### Searching crystals of three elements for a target volume per atom

Using TPSS in VASP, we calculate the volume per atom of 9 crystals of three elements one after another until one reaches 14.6 Å³ within 0.7 Å³.

We list the known mean atomic mass of all candidates below.

| candidate | structure | mean atomic mass (u) |
|---|---|---|
| WMo5C6 | Amm2 | 61 |
| SrSO3 | P2_1/m | 34 |
| TiMoC | P3m1 | 52 |
| ZnSiN2 | R-3m | 30 |
| MgCuSn | half-Heusler | 69 |
| B6Sb5P | P3m1 | 59 |
| BiAsO4 | I-4 | 58 |
| V4CN3 | Pm-3m | 32 |
| Na2IBr | P4/mmm | 63 |

Earlier results for crystals of three elements show that those with a higher mean atomic mass mostly have a larger volume per atom, and this trend guides the choice among the candidates.

We start with BiAsO4, whose volume per atom comes out at 25.2 Å³. To bring the value down, we select SrSO3, whose mean atomic mass of 34 u is lower, and obtain 14.5 Å³. This crystal is the one sought, and the search ends.